### Target minimum optical phonon frequency in crystals of space group Pm-3m

The minimum optical phonon frequency of 9 crystals of space group Pm-3m is calculated one by one with BEEF-vdW (VASP 6.6.1) until one reaches 147.88 cm⁻¹ within 3.00 cm⁻¹. Candidates with their bulk modulus, as calculated before:

| candidate | bulk modulus (GPa) |
|---|---|
| Sr3InO | 35.96 |
| Hf3CuN4 | 247.97 |
| Y3GaO | 84.07 |
| Ti4C3N | 256.99 |
| Y3InO | 80.77 |
| Hf3CdN4 | 233.18 |
| MgHf3N4 | 244.32 |
| Y3AlO | 85.05 |
| Ba3InO | 31.38 |

Previous results for crystals of space group Pm-3m: higher bulk modulus, mostly higher minimum optical phonon frequency. Used to order the candidates. First candidate: Sr3InO. Minimum optical phonon frequency: 79.95 cm⁻¹. Below target, so higher bulk modulus next: Y3AlO, bulk modulus 85.05 GPa, gives 146.38 cm⁻¹. This is the crystal sought. Search closed.